Calculations with PBEsol in GPAW 26.7.0 serve to locate the biaxial strain in the (10-10) plane at which SiGe (P-6m2) reaches a strain normal to the plane of 0.73 %, within 0.07 %. Runs are possible at -1.5, -0.75, +0.75 and +1.5 % only, so the answer has to be one of these settings.

A first run is made at +1.5 % and gives -0.70 %. With the value too low, the choice of the next setting follows from the fact that a crystal that is stretched in a plane usually gets thinner across it. It is +0.75 %, with a result of -0.36 %.

A straight line through the last two runs reaches the target at about -1.65 %. The nearest available setting is -1.5 %, which gives 0.77 %. With this value inside the tolerance, the search stops after three runs.